The task is to determine the biaxial strain in its plane at which the ionisation energy of SnS2 (single layer) reaches 6.83 eV, within 0.02 eV. This is addressed by calculations with PBEsol in VASP 6.6.1. Only the following settings can be evaluated: -2.4, -1.2, 0, +1.2 and +2.4 %.

The starting point is 0 %. The result there is 6.73 eV. This is below the target. As a single run does not show in which direction to move, a second run is made at -1.2 %. It gives 6.63 eV. The linear estimate based on the last two runs is approximately +1.2 %. The closest setting that can be used is +1.2 %, and it yields 6.83 eV. The result agrees with the target of 6.83 eV within the tolerance, so no further runs are needed.